To find which of 11 films with (110) faces that contain antimony came to a work function of 4.18 eV, within 0.05 eV, candidates were calculated singly in VASP with r2SCAN.

Earlier calculations had given the mean nearest-neighbour distance for each candidate, listed in the table below.

```
candidate     crystal structure                   film  mean nearest-neighbour distance (Å)
MgCuSb(110)        half-Heusler                 10.9 Å                                 2.61
YPtSb(110)         half-Heusler                 13.8 Å                                 2.78
NbFeSb(110)        half-Heusler                  8.3 Å                                 2.43
Al2SbN(110)                   –  9 Å, N at the surface                                 2.15
TaFeSb(110)        half-Heusler                  4.2 Å                                 2.37
ZnSnSb2(110)              I-42d                  6.7 Å                                 2.68
ZrCoSb(110)        half-Heusler                  6.5 Å                                 2.53
SbO2(110)                  C2/c                  7.9 Å                                 1.96
RhSb3(110)                 Im-3                 16.3 Å                                 2.60
ScNiSb(110)        half-Heusler                  6.4 Å                                 2.55
BSb(110)            zinc blende                  5.5 Å                                 2.25
```

Among films with (110) faces that contain antimony, a larger mean nearest-neighbour distance had mostly gone with a smaller work function in earlier results. The choice was guided by this. The calculation for ZrCoSb(110), the starting candidate, gave 3.97 eV. Too low. The search moved to a smaller mean nearest-neighbour distance and chose NbFeSb(110), at 2.43 Å, which gave 4.16 eV. As this crystal met the target of 4.18 eV, it was taken as the result of the search.